**A scan over the biaxial strain in the (100) plane to reach a wanted in-plane stress for Hf2SiSnO8 (I-4m2)**

The question here is at which biaxial strain in the (100) plane the in-plane stress of Hf2SiSnO8 (I-4m2) reaches -9.482 GPa, within 0.700 GPa. We answer it with PBE calculations in CP2K. Runs can be done at -2, -1, +1 and +2 %, but not at any setting in between or beyond.

The search begins at +1 %, with a result of 2.687 GPa. Physics helps here: more stretching needs more tensile stress. As the current value is too high, we move to -1 %. The result is -4.298 GPa. A linear estimate from the last two runs points to about -2.5 %. We use -2 %, the nearest setting we can run, and obtain -9.156 GPa. That meets the target of -9.482 GPa. The search is complete after three runs.